Our goal here is a minimum direct gap of 2.628 eV for BaSrZrTiO6 (Pmm2), within 0.020 eV. We vary the biaxial strain in the (001) plane and calculate each setting with PBE in SIESTA. The structures we start from come out of an earlier relaxation with r2SCAN, not with the method used here. Here the calculations cover 0, +1.5, +3 and +4.5 % and no other settings.

We begin with +1.5 %, which gives 2.739 eV. That lands above the target. To see which way to go, we run a second time at +3 % and get 2.630 eV. We are within the tolerance now, so we can stop. In total it takes two runs.